**Screening crystals of space group P-62m by longitudinal speed of sound**

The goal is a crystal with a longitudinal speed of sound of 6.536 km/s, within 0.080 km/s. The candidates are 14 crystals of space group P-62m. We compute them one after another with MACE-MPA-0 in MACE.

Previous calculations provide the mean nearest-neighbour distance for all candidates. The table below collects them.

| candidate | mean nearest-neighbour distance (Å) |
|---|---|
| Cu2Si | 2.498 |
| Hf3Bi2S3 | 2.654 |
| TaPdSi | 2.498 |
| Zr3Al3Cu2Pd | 2.645 |
| Ta2WN3 | 2.037 |
| TaW2N3 | 2.183 |
| TiNiSi | 2.427 |
| TiNiGe | 2.472 |
| Zr3Al3Cu2Rh | 2.627 |
| CoMoSi | 2.376 |
| NiRu2 | 2.605 |
| Zr3HfCr2N6 | 2.189 |
| Ta2VN3 | 1.985 |
| ZrTi5O6 | 2.067 |

Previous results on crystals of space group P-62m indicate that the longitudinal speed of sound is mostly lower where the mean nearest-neighbour distance is larger. The search relies on this trend. Our first candidate, ZrTi5O6, yields 6.810 km/s. Since the value is above the target, we try Zr3HfCr2N6, with a larger mean nearest-neighbour distance of 2.189 Å. This gives 6.140 km/s. By a linear estimate, the target corresponds to a mean nearest-neighbour distance of about 2.117 Å. TaW2N3, at 2.183 Å, is the nearest remaining choice. It yields 6.569 km/s. This lies within the tolerance, so this crystal is the one looked for.